The question is at which pressure the density of CuBiTe2 (R3m) reaches 6.904 g/cm³, within 0.030 g/cm³. It is answered by PBE calculations in GPAW. The runs are restricted to 0, 1, 2 and 3 GPa.

At 0 GPa, a value of 6.522 g/cm³ is found in the first run. It is known that pressure raises the density. With the current value too low, the search was therefore moved to 1 GPa, which gave 6.720 g/cm³.

A straight line through the last two runs reaches the target at about 1.9 GPa. The nearest available setting, 2 GPa, gives 6.898 g/cm³. The target of 6.904 g/cm³ is reached within the tolerance. No further settings were tried.